AlCl3 (C2/m): pressure for a specified minimum direct gap

Goal: a minimum direct gap of 4.98 eV for AlCl3 (C2/m), within 0.01 eV, set by pressure. All runs are PBE+D3(BJ) calculations in VASP. Calculations can be set up at 0, 1, 2 and 4 GPa and at no other settings.

A first calculation at 1 GPa yields 5.14 eV.
The value is above target. To find the direction, the next run is at 0 GPa: 5.23 eV.
A linear estimate from the last two runs puts the target at about 2.8 GPa. The run at 2 GPa, the closest setting, gives 5.08 eV.
A straight-line estimate gives about 3.3 GPa. The nearest setting, 4 GPa, yields 4.98 eV.
The target is met within the tolerance, which ends the search.